## Searching films that contain vanadium for a given density of states near the Fermi level

Out of 11 films that contain vanadium, which one has a density of states near the Fermi level of 0.438 states/eV per atom, to within 0.030 states/eV per atom? I calculated the candidates one by one with PBEsol in the unnamed plane-wave code. From earlier calculations, the mean nearest-neighbour distance of each candidate is already known:

```
candidate,crystal structure,film,mean nearest-neighbour distance (Å)
NbVSe4(001),P2_1/c,11.5 Å,2.396
VCo2Sn(110),Heusler,4.2 Å,2.336
Ti3V10Cr2C10(11-20),–,"7 Å, Cr at the surface",1.956
VRu(110),CsCl type,8.4 Å,2.503
ZrV2CN2(11-20),P3m1,9.1 Å,1.973
VMnNiPd(110),–,"8 Å, V at the surface",2.469
VCo2WSi2(010),Pmc2_1,13.6 Å,2.318
TaNbVWO8(100),Imm2,10.0 Å,1.902
V2CoRuGe2(100),Pmn2_1,7.6 Å,2.303
V8Au(110),I4/mmm,6.3 Å,2.528
V2In(110),I4/mmm,8.9 Å,2.472
```

For films that contain vanadium, earlier results show that those with a larger mean nearest-neighbour distance mostly have a higher density of states near the Fermi level. That helps decide which candidate to try next.

I started with VRu(110), whose density of states near the Fermi level comes out as 1.071 states/eV per atom. The value is above the target. A crystal with a smaller mean nearest-neighbour distance is needed, so I took ZrV2CN2(11-20) (mean nearest-neighbour distance of 1.973 Å), and it gives 0.538 states/eV per atom. That is too high, so the next candidate should have a smaller mean nearest-neighbour distance: TaNbVWO8(100), with 1.902 Å. It gives 0.457 states/eV per atom. With this result the crystal counts as a match for 0.438 states/eV per atom, and no further candidates need to be checked.